# The biaxial strain in the (10-10) plane at which MgZn5O6 (P3m1) attains a prescribed band gap

Calculations with vdW-DF in SIESTA are used to find the biaxial strain in the (10-10) plane at which the band gap of MgZn5O6 (P3m1) matches 1.325 eV, with a tolerance of 0.005 eV. The calculations were performed on crystal structures that had first been relaxed with PBE. Runs were possible at -0.8, 0, +0.8 and +1.6 % only, and the discussion below is confined to these settings.

The first calculation, at 0 %, gives 1.375 eV. This value is above the target, and a single run does not reveal in which direction the setting should change. A second calculation is therefore made at +0.8 %, giving 1.325 eV. The result agrees with the target of 1.325 eV to within the tolerance, so no further runs are required.